The linear thermal expansion coefficient at 300 K of crystals that contain scandium and the search for a target value

This part of the report searches 13 crystals that contain scandium for one with a linear thermal expansion coefficient at 300 K of 15 ×10⁻⁶/K, within 1 ×10⁻⁶/K, and the linear thermal expansion coefficient at 300 K of each candidate is calculated in turn with PBEsol in VASP. The table below gives the formation energy for each candidate, taken from earlier calculations.

```
candidate      structure  formation energy (eV/atom)
ScGa2Cu3O6          C2/m                      −1.723
ScAl3N4            Pm-3m                      −1.420
Sc2InN3             P3m1                      −1.152
KScO2               R-3m                      −2.862
YScInN3             P3m1                      −1.243
ScNiSb      half-Heusler                      −0.948
ScInAg2          Heusler                      −0.359
ScAlAg2          Heusler                      −0.368
YScP2O8            I-4m2                      −3.075
YSc2InN4            R-3m                      −1.436
ScGaInN3            P3m1                      −0.668
ScGaAg2          Heusler                      −0.337
Sc3AlIr4           Im-3m                      −0.991
```

Among crystals that contain scandium, previous results suggest that when the formation energy is higher, the linear thermal expansion coefficient at 300 K is mostly larger too, so this relation was used to select candidates.

The search begins with ScGaInN3, for which the calculation gives 11 ×10⁻⁶/K.

The value is below the target, so the search moves to a candidate with a higher formation energy. This is ScInAg2, whose formation energy is −0.359 eV/atom, and it gives 16 ×10⁻⁶/K.

That is within the tolerance, which identifies this crystal as the one being searched for.